# Search over biaxial strain in the plane normal to [001] for a prescribed pressure of CsPbCl3 (cubic perovskite)

At which biaxial strain in the plane normal to [001] does CsPbCl3 (cubic perovskite) attain a pressure of −0.97 GPa, within a tolerance of 0.05 GPa? Calculations with LDA in the unnamed code are used to answer this. The set of admissible settings is restricted to +0.6, +1.2, +1.8, +2.4 and +3 %.

Starting at +1.8 %, the value obtained is −0.83 GPa.
At this stage the result is too high. It is known that stretching a crystal lowers the pressure in it. The search therefore moves to +3 %, where the calculated value is −1.28 GPa.
The straight line through the two latest results crosses the target at about +2.17 %. Accordingly, the next run is made at +2.4 %, the closest available setting. It gives −1.06 GPa.
No available setting reproduces −0.97 GPa within the tolerance. The neighbouring settings +1.8 % and +2.4 % bracket the target, and the better of them, +2.4 %, gives −1.06 GPa. A straight line through both results reaches the target at approximately +2.17 %.